This section determines the pressure at which the change in volume per atom of K2Br3 (R-3c) reaches -24.795 %, within 0.700 %. The question is answered by calculations with PBEsol in the unnamed code. Calculations can be performed only at the following settings: 2, 4, 6 and 8 GPa.

The starting point is 2 GPa, which gives -13.599 %. Because the initial run employed an extreme setting and its result exceeded the target, the search can continue in one direction only. The setting 4 GPa is taken next and yields -20.275 %. A linear estimate based on the last two results places the target near 5.4 GPa. The run is therefore made at 6 GPa, the closest available setting, and yields -24.723 %. The result is therefore close enough to the target of -24.795 %, and the search ends after three runs.